At which biaxial strain in the (0001) plane does the density of In4Sb2AsP (R3m) reach 5.337 g/cm³, within 0.010 g/cm³? To answer this I ran calculations with PBEsol in VASP 6.6.1. The calculations can only be carried out at -1, 0, +1 and +2 %, so the answer is limited to these settings.

A first run at 0 % gave a value of 5.479 g/cm³. With the result too high, I relied on the fact that stretching a crystal usually lowers its density. That points towards +1 %, which gave 5.404 g/cm³. A linear estimate from the last two runs places the target at about +1.9 %. I ran the nearest available setting, +2 %, and obtained 5.331 g/cm³. With this result the target is met within the tolerance, after three runs.